Goal: find the strain along [001] under uniaxial stress that gives AlW3 (Immm) a mean nearest-neighbour distance of 2.690 Å, to within 0.001 Å. Method: PBE in CP2K. The available settings are 0, +1.2, +2.4 and +3.6 %. No other values can be run.

Starting at 0 % gives 2.685 Å. So far the value is too low. Physics helps here: stretching a crystal usually moves its atoms apart. The next run therefore uses +1.2 % and gives 2.690 Å. At +1.2 % we get 2.690 Å. This is within the tolerance, so the search ends here after two runs.